This search went through 8 films that contain nitrogen to find one with a minimum direct gap of 2.270 eV, within 0.050 eV, with the minimum direct gap obtained for each candidate in turn from r2SCAN calculations in the unnamed code. For each candidate, the mean nearest-neighbour distance was available from previous calculations. These values are listed here.

```
candidate        crystal structure    film  mean nearest-neighbour distance (Å)
Mg2ZnSi3N6(010)                 Cm   9.2 Å                                1.760
Hf2CN4(11-20)                P-3m1   7.0 Å                                1.687
Y2Sc3AlN6(010)                C2/m   9.7 Å                                2.094
In3P2N(11-20)                 P3m1   5.9 Å                                2.321
Ba3ZnN2O(110)               P4/mmm  11.5 Å                                2.259
AlBPN(11-20)                  P3m1   6.3 Å                                1.692
Sc3Al2N5(100)                 C2/m  10.4 Å                                2.026
Sc2GaN3(100)                Cmc2_1   5.4 Å                                2.003
```

We used a trend seen in earlier results for films that contain nitrogen: a larger mean nearest-neighbour distance mostly went with a smaller minimum direct gap.

1. The calculation for the first candidate, In3P2N(11-20), gave 0.960 eV.
2. With the result too low, we chose Mg2ZnSi3N6(010), whose mean nearest-neighbour distance of 1.760 Å was smaller. Its calculation gave 1.784 eV.
3. Since the value was too low, the next candidate had a smaller mean nearest-neighbour distance. This was Hf2CN4(11-20), with a mean nearest-neighbour distance of 1.687 Å, and it gave 2.478 eV.
4. A linear estimate based on the last two results gave a mean nearest-neighbour distance of about 1.709 Å. AlBPN(11-20), with 1.692 Å, came nearest of the candidates left and gave 2.248 eV.

This was the crystal we had been looking for, and the search ended there.